## Target density for Ta (bcc), varying the share of Ta replaced by In

The question is at which share of Ta replaced by In the density of Ta (bcc) comes to 12.71 g/cm³, within 0.40 g/cm³. It is settled by PBEsol calculations run in GPAW. Runs are possible only at 0, 37.5, 62.5, 75 and 100 %.

A first calculation at 37.5 % yields 14.03 g/cm³. The result lies above the target, so a second run at 75 % is needed to find the direction. It gives 10.29 g/cm³. A straight line through the last two runs reaches the target at about 51 %. The nearest available setting is 62.5 %, which gives 11.82 g/cm³. Search ends without a match. 12.71 g/cm³ lies between the results of the neighbours 37.5 % and 62.5 %, yet both miss the tolerance. 62.5 % comes closest at 11.82 g/cm³, and linear interpolation puts the target near 52 %.